Which of 9 crystals of space group P2_1 has a Young's modulus of 71 GPa, within 7 GPa? The Young's modulus is calculated for one candidate at a time with PET-OMat-S in UPET 0.3.1.

Values of the mean nearest-neighbour distance are already available for all candidates from earlier calculations and are summarized in the following table.

```
candidate  mean nearest-neighbour distance (Å)
Pd2Sb2PBr                                2.566
FeMoSi2                                  2.343
PdMoSi2                                  2.486
SiSn                                     2.571
Ru2SiGe                                  2.419
PdPtSiGe                                 2.491
CoRuSi2                                  2.331
MnPtSiGe                                 2.388
PdRuSi2                                  2.467
```

Earlier results for crystals of space group P2_1 show a tendency for the Young's modulus to be lower when the mean nearest-neighbour distance is larger. This is used to guide the selection.

For PdMoSi2, the first candidate, the Young's modulus comes out as 176 GPa.

This is too high, so a crystal with a larger mean nearest-neighbour distance comes next: SiSn, whose mean nearest-neighbour distance is 2.571 Å. It gives 63 GPa.

From the last two results, a linear estimate suggests a mean nearest-neighbour distance of about 2.565 Å. We therefore calculate Pd2Sb2PBr, whose mean nearest-neighbour distance of 2.566 Å is the closest left, and obtain 66 GPa.

This crystal is therefore the one that was sought, and the search ends after three runs.